The task is to find the biaxial strain in the (11-20) plane at which Ir (hcp) has a Fermi velocity of 5.02 ×10⁵ m/s, within 0.01 ×10⁵ m/s. The runs use optB88-vdW in SIESTA 5.4.2. Only the following settings are available: 0, +1.2, +2.4 and +3.6 %.

Start at 0 %. Result: 5.05 ×10⁵ m/s. A value that is too high at an end setting leaves one direction open. The search takes that direction. +1.2 % gives 5.01 ×10⁵ m/s. That meets the tolerance, and the search stops after two runs. The runs, interpolated, place exactly 5.02 ×10⁵ m/s near +0.90 %.